The target is a mean nearest-neighbour distance of 2.5403 Å ± 0.0007 Å for AlGa2SbAs2 (I-4m2). The biaxial strain in the (001) plane is varied, and each setting is evaluated with PBE in GPAW. No settings other than -0.5, 0, +0.5 and +1 % are accessible in the calculations.

The first setting tested was 0 %, giving 2.5360 Å. As the result is too low and stretching a crystal usually moves its atoms apart, the search was moved accordingly. With +1 %, 2.5455 Å was obtained.

A linear estimate from the last two results places the target near +0.45 %. The closest available setting is +0.5 %, which gave 2.5407 Å. This lies within the tolerance, and the search was completed.

The sequence of runs is reproduced in the table that follows.

| strain (%) | mean nearest-neighbour distance (Å) |
|---|---|
| 0 | 2.5360 |
| 1 | 2.5455 |
| 0.5 | 2.5407 |